At which pressure does the volume per atom of AlB3N4 (Imm2) come to 9.054 Å³, within 0.030 Å³? This is answered with revPBE+D3 in SIESTA. The calculations cover only the settings 0, 1.5, 3 and 4.5 GPa.

The search starts at 0 GPa. This gives 9.556 Å³. So far the value is too high. It is known that pressure lowers the volume per atom. The search therefore moves to 3 GPa, which gives 9.047 Å³. With this, the target is reached. Two runs were needed in total. By interpolation between the runs, 9.054 Å³ itself would lie at about 2.96 GPa.